# Finding a crystal among crystals that contain magnesium that has the wanted isotopically pure lattice thermal conductivity at 300 K

To find an isotopically pure lattice thermal conductivity at 300 K of 3.76 W/(m K) within 0.60 W/(m K) among 11 crystals that contain magnesium, we calculated the candidates one at a time with PET-MAD-S 1.6+D3(BJ) in UPET.

For each candidate, the mean atomic mass is already available:

```
candidate                  mean atomic mass (u)
CsMgF3 (cubic perovskite)                 42.84
Mg2Cd3Te5 (R3m)                          102.38
MgO (rock salt)                           20.15
MgTe (R-3m)                               75.95
MgSe (P4_2/mnm)                           51.64
MgCdS2 (P3m1)                             50.21
MgTe (R3m)                                75.95
MgCdSe2 (P3m1)                            73.66
MgCO3 (R-3c)                              16.86
BaMg2As2 (P-3m1)                          67.16
MgS (P4_2/mnm)                            28.18
```

Earlier results for crystals that contain magnesium show that those with a higher mean atomic mass mostly have a lower isotopically pure lattice thermal conductivity at 300 K. This helps decide which candidate to try next.

The first candidate is MgCdSe2, with an isotopically pure lattice thermal conductivity at 300 K of 8.18 W/(m K). That is too high, so next comes a crystal with a higher mean atomic mass: MgTe (R-3m), at 75.95 u. It gives 7.12 W/(m K). Since that is too high, we pick Mg2Cd3Te5, whose mean atomic mass is higher at 102.38 u. Its result is 4.14 W/(m K). That fits, so the search stops with this crystal.